Finding the biaxial strain in the (001) plane that gives FeNiPdPt (Pmmm) a wanted volume per atom

At which biaxial strain in the (001) plane does the volume per atom of FeNiPdPt (Pmmm) reach 13.347 Å³, within 0.020 Å³? We answer this with PBE calculations in VASP. Keep in mind that runs can be done at -3.6, -2.4, -1.2 and 0 % and nowhere in between.

At 0 %, the first result is 13.651 Å³.

The current value is too high. Since stretching a crystal usually gives it more volume, we choose -2.4 %, and the result is 13.351 Å³.

This meets the target of 13.347 Å³: -2.4 % gives 13.351 Å³, and the search ends after two runs.